# Screening crystals that contain antimony for a target density

We search 15 crystals that contain antimony for a density of 5.65 g/cm³. The tolerance is 0.10 g/cm³. Candidates are calculated one after the other with LDA in SIESTA.

Below, each candidate appears with its known mean atomic mass.

```
candidate,mean atomic mass (u)
Al2Ga2Sb3P (Pm),73.71
Ba2PbSb2 (Cmc2_1),145.08
MgSiSb2 (Pna2_1),73.98
Ga4InSbP4 (R3m),63.94
BiSbBr2O2 (Imma),87.09
SnBiSbTe4 (I-4m2),137.12
CsNa2Sb (Heusler),75.16
Al2SbP (R3m),51.67
BiSb2AsTe4S2 (Cm),110.19
Ga2In4Sb3As3 (Pmn2_1),99.06
LiZnSb (P6_3mc),64.69
BSbO4 (I4_1/amd),32.76
MgSb2 (Amm2),89.27
TaSbP2I2 (P-6m2),103.08
BaSb2O6 (P-31m),52.98
```

For crystals that contain antimony, mean atomic mass and density mostly rise together in earlier results. A higher mean atomic mass therefore suggests a higher density.

1. First, Al2SbP: the density is 3.54 g/cm³.
2. Since the value is too low, we try BiSb2AsTe4S2. Its mean atomic mass of 110.19 u is higher. The result is 6.53 g/cm³.
3. Linear estimate: a mean atomic mass of about 92.97 u. Nearest remaining candidate: MgSb2, at 89.27 u. Result: 5.81 g/cm³.
4. The last two results suggest, by a linear estimate, a mean atomic mass of about 84.62 u. BiSbBr2O2 is closest among those left, at 87.09 u. It yields 7.48 g/cm³.
5. For BiSbBr2O2, the value went the wrong way. The mean atomic mass alone does not decide the result. We continue. Since the value is too high, we try BaSb2O6. Its mean atomic mass of 52.98 u is lower. The result is 5.63 g/cm³.

The result is close enough to 5.65 g/cm³, so this is the crystal looked for.